The biaxial strain in the (001) plane is sought at which CaS (rock salt) has a band gap of 2.172 eV within 0.004 eV. Each run is a PBEsol calculation in VASP. Runs can be performed at -1.5, -0.75, 0, +0.75 and +1.5 % and at no other setting.

Starting at −1.5 % gives 2.081 eV. The first run sat at one end of the settings and fell short of the target. Only one side is left to search, so −0.75 % comes next, with 2.121 eV. By a straight line through the last two results, the target lies at about +0.21 %. Run at the nearest setting, 0 %: 2.160 eV. Right direction, too short a step. The next run, further on at +0.75 %, gives 2.181 eV. The search ends without a match. Settings 0 % and +0.75 % are neighbours whose results bracket 2.172 eV, yet both fall outside the tolerance. Closest is +0.75 %, at 2.181 eV, and a straight line between the two results meets the target near +0.43 %.